The task is to find, among 11 crystals of space group C2, one whose band gap is 0.401 eV to within 0.100 eV. Each candidate is calculated separately with PBEsol in VASP.

The table below lists the formation energy of every candidate, taken from earlier calculations.

```
candidate     formation energy (eV/atom)
Cd4P6ICl                          -0.320
Zn3CuSiSn3P8                      -0.158
Al3Mo3SiGe2                       -0.361
HfTiO4                            -3.382
AlGa3InAs5                        -0.302
Si5Ge6Sn                           0.034
Cs2GePbO4                         -1.543
Fe3Ni3C2                           0.044
Ga5As2P3                          -0.366
Ta4Ru3Os                          -0.198
Ge3SnS8                           -0.335
```

Among crystals of space group C2, a higher formation energy mostly goes with a smaller band gap, according to earlier results. We use this to choose the next candidate. For the first candidate, Ge3SnS8, the calculation gives 2.060 eV. This is too high, so the next candidate should have a higher formation energy: Fe3Ni3C2, with 0.044 eV/atom. It gives 0.000 eV. A linear estimate based on the last two results points to a formation energy of about -0.030 eV/atom. We take Si5Ge6Sn, whose formation energy of 0.034 eV/atom is closest among those left, and get 0.408 eV. The search is therefore complete after three runs, and this crystal is the answer.